Target: a volume per atom of 14.492 Å³ for LiZnAs (half-Heusler), with a tolerance of 0.100 Å³. We vary the pressure and calculate each case with PBEsol in VASP. The settings we can actually compute are 0, 4, 8, 12 and 16 GPa, and no others.

The first run, at 0 GPa, gives 16.961 Å³. So far the result is too high. The physics helps here: pressure lowers the volume per atom. Following that, we run 8 GPa and obtain 15.270 Å³.

Drawing a line through the last two points puts the target near 11.7 GPa. We take 12 GPa, the closest option, and get 14.680 Å³. We moved toward the target but not far enough. The next run, at 16 GPa, gives 14.188 Å³. So the search ends without a match. 12 GPa and 16 GPa are adjacent settings that bracket 14.492 Å³, but neither is close enough. Of the two, 12 GPa is closer, giving 14.680 Å³. A linear estimate puts the crossing at about 13.5 GPa.

Laid out in one table, in the order they were done, the runs look like this:

```
pressure (GPa),volume per atom (Å³)
0,16.961
8,15.270
12,14.680
16,14.188
```